Using the unnamed code with r2SCAN, we search for the pressure at which the density of AlN (rock salt) equals 4.194 g/cm³ to within 0.009 g/cm³. We are restricted here to a fixed set of settings, namely 0, 1.5, 3 and 6 GPa.

Our starting point is 0 GPa. There the result is 4.131 g/cm³.

We know that pressure raises the density. With the current value too low, this points to 3 GPa as the next setting, and the run there gives 4.175 g/cm³.

That step helped, though not enough, so we continue to 6 GPa. The result there is 4.218 g/cm³.

No available setting meets the target of 4.194 g/cm³. It lies between the results for the neighbouring settings 3 GPa and 6 GPa, yet both miss it by more than the tolerance. The best we can offer is 3 GPa, which gives 4.175 g/cm³, and a linear interpolation puts the target at roughly 4.3 GPa.